**Screening crystals that contain aluminium for a target band gap**

I looked for a band gap of 0.6 eV, within 0.1 eV, among 15 crystals that contain aluminium. Each candidate was calculated in turn, using PBEsol in VASP 6.6.1.

From earlier calculations, the candidates have the following mean nearest-neighbour distances.

```
candidate	mean nearest-neighbour distance (Å)
VAlRe2 (F-43m)	2.63
AlAg2F5 (P4/mmm)	2.01
Al4GaSb2As3 (I-4m2)	2.53
Al9Co4Ni2 (R3)	2.41
Al2GaBP4 (Cm)	2.17
AlIn4P4N (R3m)	2.40
Sc4AlGaIn2N8 (Fmm2)	2.17
Ta2Al12WMo (Pmmm)	2.70
Al3B2N5 (R3m)	1.69
Sc3AlGa4O12 (R3)	1.95
ScAlGa2In2N6 (Cm)	1.97
CaAlAsO (P6_3mc)	2.08
ZnAl (Fd-3m)	2.74
Al6GaInN8 (C2/m)	2.01
AlGa2InAsP3 (Ima2)	2.40
```

Among crystals that contain aluminium, a larger mean nearest-neighbour distance mostly goes with a smaller band gap. That guides the choice here.

Al9Co4Ni2 came first, with a result of 0.0 eV.

The result was below the target. So I went to a smaller mean nearest-neighbour distance and chose Al2GaBP4 (2.17 Å). That gave 0.6 eV.

That matches 0.6 eV within the tolerance. This is the one. It took two runs.